We want the biaxial strain in the (100) plane at which GaCd2CuS4 (I-42m) has a band gap of 0.54 eV, give or take 0.01 eV. To find it we run PBE calculations with CP2K. Keep in mind, though, that runs are possible at -3.6, -2.4, -1.2 and 0 % and nowhere in between.

Beginning at 0 %, the result is 0.44 eV. An extreme setting was tried first, and its value is too low. The search therefore moves to the remaining side, starting with -1.2 %, which yields 0.47 eV.

Drawing a straight line through the last two points puts the target near -4.0 %, so we go to -3.6 %, the closest available setting, and get 0.54 eV. That is within the tolerance of the target, so the search stops here.